# Which of the crystals of space group Amm2 reaches the wanted formation energy?

Among 13 crystals of space group Amm2, we look for a formation energy of -2.5000 eV/atom within 0.0900 eV/atom, running PBE calculations in CP2K for one candidate at a time. The table below lists the mean atomic mass of each candidate, which is already known.

```
candidate	mean atomic mass (u)
HfMoO5	50.6
Li2TaNbO6	38.4
Hf3CoPd2Ge3	113.9
ZrTiSi4	41.9
NaLaSn2O6	49.5
ZrSiGe2O8	32.7
KHf2AlS5O	59.9
Ba2NbSbO6	58.5
Rb3KHg2O4	76.1
NbWO5	51.0
CoWSi	90.3
NbAlPb2O6	63.0
AlIn3As4	83.9
```

Earlier results for crystals of space group Amm2 show that those with a higher mean atomic mass mostly have a higher formation energy, and this guides the choice.

The search begins with NbAlPb2O6. Its formation energy is -2.0615 eV/atom. Too high. We therefore turn to NbWO5, whose mean atomic mass is lower at 51.0 u, and obtain -2.3777 eV/atom. A linear estimate from the last two results suggests a mean atomic mass of roughly 46.4 u. The closest remaining candidate is NaLaSn2O6, with 49.5 u, whose calculation yielded -1.8916 eV/atom. NaLaSn2O6 does not follow the rule of thumb: its result moves away from the target. Other factors besides mean atomic mass play a part, and we keep searching. To bring the value down, we take Li2TaNbO6, a crystal with a lower mean atomic mass of 38.4 u. The result is -2.5364 eV/atom. With this result the crystal matches -2.5000 eV/atom, and the search stops after four runs.